Take SiGe2C (P3m1). Which pressure gives it a change in volume per atom of -11.67 %, to within 0.50 %? We'll find out by running r2SCAN in VASP 6.6.1. We can't pick any setting we like. We can run at 4, 8, 12 and 16 GPa, and only there.

Start with 4 GPa. It comes out at -4.13 %. The first run used the extreme setting. Its value came out too high. That leaves one direction. We try 8 GPa and get -7.55 %.

Put a straight line through those two points. The target sits at roughly 12.8 GPa. We run 12 GPa, the nearest setting, and get -10.48 %. Right direction, too small a step. Next is 16 GPa. Result: -13.05 %. We cannot meet the target of -11.67 % with any setting. The two neighbours 12 GPa and 16 GPa bracket it. Each one misses. The closer one is 12 GPa, at -10.48 %. Straight-line interpolation gives about 13.9 GPa.